We are looking for a crystal among 12 crystals that contain carbon whose density is 8.01 g/cm³, give or take 0.30 g/cm³. Each candidate is calculated separately with r2SCAN in the unnamed code.

For every candidate, the mean atomic mass is known beforehand and listed here.

```
candidate,mean atomic mass (u)
Zr3C2N (I4/mmm),51.95
TiMoC (R3m),51.94
VMoC2 (R-3m),42.73
Ta3NbC2N2 (I4/mmm),85.97
NbAlC2 (R-3m),35.98
NbMo2CN2 (P-6m2),54.14
Ta2GaC (P6_3/mmc),110.91
NbC2 (P6/mmm),38.98
Ta3NbC4 (Pm-3m),85.47
VW3CN3 (P3m1),82.06
HfTi2C2N (P-3m1),52.04
Ti4Fe8SnC3 (Pm-3m),49.56
```

The choice is guided by what earlier results show for crystals that contain carbon: where the mean atomic mass is higher, the density is mostly higher as well.

We start with Ta3NbC2N2, which gives 13.11 g/cm³.

The value is above the target, so we go to a lower mean atomic mass. VMoC2, with 42.73 u, gives 7.36 g/cm³.

The last two results give a linear estimate of about 47.62 u for the mean atomic mass. Of the crystals still left, Ti4Fe8SnC3 is closest at 49.56 u. Its result is 7.74 g/cm³.

Its value is close enough to 8.01 g/cm³, which makes it the crystal we wanted. The search took three runs.